Task: find the pressure at which the lattice parameter a of ZnPb2Te3 (I4/mmm) reaches 4.48 Å, within 0.01 Å. Calculations with PBE in VASP answer this. The available settings are limited to 0, 0.5, 1 and 2 GPa. No other values can be run.

Run 1 is at 0 GPa: 4.56 Å. The value is too high. Since pressure usually shortens the lattice parameters, the next run uses 0.5 GPa, which gives 4.54 Å. From a straight line through the last two points, the target lies near 2.00 GPa. At 2 GPa, the nearest setting, the result is 4.48 Å. The target is met within the tolerance, which ends the search.